Indium-doped crystals screened for substitution energy

Which of 10 indium-doped crystals has a substitution energy of 1.10 eV, within 0.10 eV? The substitution energy is calculated with PET-MAD-S 1.6 in UPET 0.3.1, one candidate at a time.

The change in volume per atom of every candidate has been calculated before. These values appear in the table.

| candidate | crystal structure | defect | change in volume (%) |
|---|---|---|---|
| CdPbSeS | R3m | In-doped, cell of 28 atoms | -0.25 |
| TiNiSi2 | Pmmm | In-doped, cell of 32 atoms | 2.57 |
| AlGa2Sb2As | P2_1 | In-doped, cell of 24 atoms | 1.73 |
| MgO | wurtzite | In-doped, cell of 36 atoms | 2.18 |
| Mg2Cd3Te5 | R3m | In-doped, cell of 30 atoms | 0.88 |
| Nb6BiSb | Pm-3 | In-doped, cell of 32 atoms | 0.16 |
| Cr3Si | Pm-3n | In-doped, cell of 32 atoms | 2.50 |
| HfNbO4 | P-4m2 | In-doped, cell of 24 atoms | 1.09 |
| SiGe4Sn3 | Cm | In-doped, cell of 32 atoms | -0.31 |
| Cd | hcp | In-doped, cell of 36 atoms | 0.30 |

Earlier work on indium-doped crystals links change in volume per atom to substitution energy. A larger change in volume per atom mostly comes with a higher substitution energy. The choice of candidates follows this. We start with In-doped HfNbO4, which gives 4.35 eV. Above target. We move to a smaller change in volume per atom and calculate In-doped SiGe4Sn3, at -0.31 %. This gives 0.07 eV. A straight line through the two latest results hits the target at a change in volume per atom of roughly 0.03 %. The best match left is In-doped Nb6BiSb with 0.16 %. Its value is 1.11 eV. This is within the tolerance. The search is complete.